At which strain along [001] under uniaxial stress does the uniaxial stress of TaAl3 (I4/mmm) come to -5.631 GPa, within 0.500 GPa? Runs with PBE in GPAW were made to find out. No runs were possible between or beyond the listed settings, which were -2, -1, +1 and +2 %.

The search began at +1 %, which gave 2.544 GPa.

The next setting, -2 %, was chosen on the side indicated by the fact that more stretching needs more tensile stress, as the value so far was too high. It gave -5.290 GPa. That met the target of -5.631 GPa within the tolerance, so the search stopped.